## Tuning the density of Zr2HfNbO8 (Pmm2) by changing the strain along [100] under uniaxial stress

In this example, the question is at which strain along [100] under uniaxial stress the density of Zr2HfNbO8 (Pmm2) reaches 7.24 g/cm³, within 0.01 g/cm³. To answer it, we run calculations with PBE in CP2K. Keep in mind that runs can only be done at the following settings: -3, -1.5, 0, +1.5 and +3 %.

Starting at 0 %, the result is 7.18 g/cm³.

So far the value is too low. Since stretching a crystal usually lowers its density, the next setting should lie on the side this points to, so we try -1.5 %. It gives 7.21 g/cm³.

From the last two runs, a linear estimate puts the target at roughly -3.0 %. We take -3 %, the nearest available setting, and obtain 7.24 g/cm³.

We are now within the tolerance, which ends the search after three runs.